To find which of 10 crystals of space group P4/mmm that contain oxygen has a Young's modulus of 206.31 GPa within 7.00 GPa, I calculated the candidates one by one with MACE-MPA-0 in MACE 0.3.16. The mean nearest-neighbour distance of each candidate is known from earlier calculations and is listed below.

```json
[
  {"candidate": "Mg2ZnCuO4", "mean nearest-neighbour distance (Å)": 2.124},
  {"candidate": "Ca2TiRuO6", "mean nearest-neighbour distance (Å)": 2.098},
  {"candidate": "YCd4SbS2O2", "mean nearest-neighbour distance (Å)": 2.475},
  {"candidate": "Ba2LuTaO6", "mean nearest-neighbour distance (Å)": 2.220},
  {"candidate": "La4BiSbO4", "mean nearest-neighbour distance (Å)": 2.626},
  {"candidate": "Li2ZnSeO", "mean nearest-neighbour distance (Å)": 2.184},
  {"candidate": "Ba2LaTi3O8", "mean nearest-neighbour distance (Å)": 2.161},
  {"candidate": "Gd4BiSbO4", "mean nearest-neighbour distance (Å)": 2.520},
  {"candidate": "La3Al2FeO9", "mean nearest-neighbour distance (Å)": 2.069},
  {"candidate": "EuTi2PbO6", "mean nearest-neighbour distance (Å)": 2.129}
]
```

Earlier results for crystals of space group P4/mmm that contain oxygen show that those with a larger mean nearest-neighbour distance mostly have a lower Young's modulus. I used this to guide the choice of the next candidate.

1. For the first candidate, Gd4BiSbO4, the calculation gives 85.68 GPa.
2. To raise the result, I turned to Ba2LuTaO6, which has a smaller mean nearest-neighbour distance of 2.220 Å. Its result is 207.26 GPa.

This crystal is therefore the one I was looking for.